Finding the biaxial strain in the (100) plane that gives TaWC2 (P4/mmm) a chosen density

Using CHGNet 0.3.0 in the chgnet package, we vary the biaxial strain in the (100) plane for TaWC2 (P4/mmm) until its density comes to 14.53 g/cm³, within 0.01 g/cm³. We can run the calculations at 0, +1.2, +2.4 and +3.6 %, and at no other settings.

The first run, at +2.4 %, gives 14.62 g/cm³. The value so far is too high. Since stretching a crystal usually lowers its density, the next run uses +3.6 %, which gives 14.54 g/cm³. That is close enough to the target of 14.53 g/cm³, and the search stops.